Locating the wanted maximum zone-centre phonon frequency without LO shift among crystals of space group Pm

Task: find which of 11 crystals of space group Pm has a maximum zone-centre phonon frequency without LO shift of 229.0 cm⁻¹, within 20.0 cm⁻¹. The maximum zone-centre phonon frequency without LO shift is calculated for one candidate at a time with PET-MAD-S 1.6 in UPET. Each candidate's bulk modulus, as obtained in earlier calculations, is given here.

```
candidate    bulk modulus (GPa)
TiNb5W2C4                   227
CuAg5Ge2                     94
Si5GeSnC5                   168
TiPt3Si4                    152
Pd3PtSi2Ge2                 141
HfSiC2                      175
AlIn5As4P2                   61
Hg6TeSe3S2                   47
Cu2AgAu3Sn2                  93
TaNb3Si3Ge                  166
Zr2As3S12N                   21
```

For crystals of space group Pm, the maximum zone-centre phonon frequency without LO shift is mostly higher where the bulk modulus is higher, according to earlier results. The next candidate is chosen on this basis. Starting with HfSiC2, the result is 899.5 cm⁻¹. The result lies above the target, so the search moves to a lower bulk modulus. Hg6TeSe3S2, at 47 GPa, gives 241.5 cm⁻¹. This is the crystal being looked for. The search ends after two runs.